The question is which biaxial strain in the (100) plane brings the isotopically pure lattice thermal conductivity at 300 K of SnO2 (rutile) to 43.55 W/(m K), within 0.30 W/(m K). Runs with r2SCAN in VASP are used to find it. Only the settings -0.75, 0, +0.75 and +1.5 % are accessible in the calculations.

At 0 %, the result is 49.05 W/(m K).

The result lies above the target. To find the direction, a second run follows at −0.75 %, giving 50.25 W/(m K).

The search must go the other way. The run at +1.5 % gives 43.66 W/(m K).

With this result, the target of 43.55 W/(m K) is met within the tolerance. The search is complete.